The question was which of 11 films that contain gallium had an ionisation energy of 5.381 eV, within 0.030 eV. I calculated the ionisation energy for one candidate at a time with PBEsol in GPAW.

The mean nearest-neighbour distance of each candidate was already known from earlier calculations:

| candidate | crystal structure | film | mean nearest-neighbour distance (Å) |
|---|---|---|---|
| AlGa2As2P(11-20) | P3m1 | 6.0 Å | 2.4037 |
| Al2GaBi3(010) | Imm2 | 20.2 Å | 2.7402 |
| GaB2As3(110) | Cmc2_1 | 10.7 Å | 2.1118 |
| AlGa2As3(010) | Cm | 6.0 Å | 2.4552 |
| Ga3Sb2As(100) | Imm2 | 4.2 Å | 2.4899 |
| Al4GaAs5(100) | I-4 | 4.5 Å | 2.5844 |
| Ga4InAs5(100) | I-4 | 9.1 Å | 2.5178 |
| Ga2InSbAs2(100) | Imm2 | 8.4 Å | 2.5155 |
| GaP(11-20) | wurtzite | 5.8 Å | 2.3484 |
| Ga4As3P(010) | Cm | 10.1 Å | 2.4057 |
| GaIn2As3(100) | I-4m2 | 8.4 Å | 2.5420 |

For films that contain gallium, a larger mean nearest-neighbour distance had mostly gone with a lower ionisation energy in earlier results. I chose candidates with that in mind.

The first candidate was Ga2InSbAs2(100), and its ionisation energy came out as 4.759 eV. The result was below the target, so the next candidate needed a smaller mean nearest-neighbour distance. I chose GaP(11-20) (2.3484 Å), which gave 5.699 eV. The last two points, on a straight line, pointed to a mean nearest-neighbour distance of about 2.4049 Å. Among the remaining crystals, Ga4As3P(010) with 2.4057 Å was closest. It gave 5.041 eV. A straight line through the last two results put the target at a mean nearest-neighbour distance of about 2.3761 Å. Of the crystals left, AlGa2As2P(11-20) came nearest (2.4037 Å), and it gave 5.278 eV. After four runs, I stopped the search with nothing found. The target was 5.381 eV. The results and the search rule put the wanted mean nearest-neighbour distance between 2.3484 Å and 2.4037 Å, and no candidate left untried had a mean nearest-neighbour distance there. The nearest we got was AlGa2As2P(11-20), with 5.278 eV.